A target surface energy among films that contain manganese

The search here runs through 9 films that contain manganese, looking for a surface energy of 2.5 J/m² within 0.1 J/m². Each candidate is calculated in turn with PBEsol, using VASP. Earlier calculations already give the mean nearest-neighbour distance of each candidate, as the table shows.

```
candidate,crystal structure,film,mean nearest-neighbour distance (Å)
MnFeNiPd(110),P4mm,7.6 Å,2.45
MnCrTe2(10-10),P-3m1,14.2 Å,2.75
MnCoNi(11-20),P3m1,3.6 Å,2.36
MnSi(001),P2_13,8.9 Å,2.31
MnFe3NiPt(110),P4mm,3.6 Å,2.42
Mn2FeNi(110),P4/mmm,4.0 Å,2.43
Mn3Ge(0001),P6_3/mmc,8.2 Å,2.46
MnTe(11-20),wurtzite,6.6 Å,2.65
MnCu2Sn(001),Cmcm,4.3 Å,2.60
```

Previous results offer a hint for films that contain manganese: where the mean nearest-neighbour distance is larger, the surface energy is mostly lower.

First up is MnFeNiPd(110), with a result of 2.0 J/m². Since the value is below the target, MnFe3NiPt(110) follows, its mean nearest-neighbour distance of 2.42 Å being smaller. It returns 2.7 J/m². Going by a straight line through the last two results, the target should sit at a mean nearest-neighbour distance of about 2.43 Å. Next comes Mn2FeNi(110) (2.43 Å), giving 2.5 J/m². This crystal fits, and the search ends here.